Target: a maximum zone-centre phonon frequency without LO shift of 467.8 cm⁻¹, within 20.0 cm⁻¹. Candidates: 14 crystals that contain carbon. Method: r2SCAN in the unnamed plane-wave code, one crystal per run.

Earlier calculations give the following values of mean nearest-neighbour distance for the candidates:

```
candidate           mean nearest-neighbour distance (Å)
HfTaNb2C4 (P4/mmm)                               2.2553
Si7PbC8 (P3m1)                                   1.8979
HfTi2C2N (I4mm)                                  2.1243
LiAuB2C2 (P-3m1)                                 1.8809
TiNb2CN2 (P-6m2)                                 2.1976
TaC (P6_3/mmc)                                   2.1315
NbAlC2 (P-6m2)                                   2.1812
Hf2TiC2N (P-3m1)                                 2.2436
Ge3C (C2/m)                                      1.9364
LaRuC (P4/nmm)                                   2.4162
ZrVC2 (P-6m2)                                    2.1338
TaGeC2 (R3m)                                     2.0257
CsCN (Amm2)                                      1.8688
Na4Mg2CS2 (P4/mmm)                               2.5907
```

Among crystals that contain carbon, a larger mean nearest-neighbour distance has mostly gone with a lower maximum zone-centre phonon frequency without LO shift in earlier results, and this guides which candidate to try next.

The first candidate is TaGeC2, and its maximum zone-centre phonon frequency without LO shift comes out at 635.3 cm⁻¹. Since the value is too high, the next choice is HfTi2C2N, whose mean nearest-neighbour distance of 2.1243 Å is larger. It yields 692.0 cm⁻¹. The result for HfTi2C2N moved away from the target, against the rule of thumb, so mean nearest-neighbour distance is not all that counts. The search continues. Since the value is too high, the next choice is Hf2TiC2N, whose mean nearest-neighbour distance of 2.2436 Å is larger. It yields 674.3 cm⁻¹. That is above the target, so the next candidate should have a larger mean nearest-neighbour distance: LaRuC, whose mean nearest-neighbour distance is 2.4162 Å. It gives 476.9 cm⁻¹. That result is within the tolerance, so this crystal is the one sought.